# WMoN2 (Imm2): determination of the strain along [100] under uniaxial stress that yields a target transverse strain

It is to be determined at which strain along [100] under uniaxial stress the transverse strain of WMoN2 (Imm2) reaches −0.3 %, within 0.1 %. This is answered by calculations with PET-OMAD-S in UPET 0.3.1. Runs are restricted to the settings -2, -1, +1 and +2 %.

The search is started at −2 %, where 0.6 % is found. The next setting is +1 %, since the value so far is too high and a crystal that is stretched in one direction usually shrinks across it. The run with +1 % returns −0.3 %. The target is thereby met within the tolerance, so no further runs are made.